The goal is the biaxial strain in the (100) plane at which B3P2N (Imm2) has a band gap of 0.48 eV, to within 0.01 eV. Runs use PBEsol in VASP. Settings available for runs: 0, +1, +2 and +3 %. Intermediate values are not covered.

At +3 %, the calculation gives 0.41 eV. +1 % is tried next and gives 0.52 eV. It was the only direction left, because the first run used an extreme setting and its value was too low. The last two runs, joined by a straight line, point to about +1.7 %. The closest setting we can use is +2 %, giving 0.48 eV. With 0.48 eV at +2 %, the target of 0.48 eV is reached after three runs.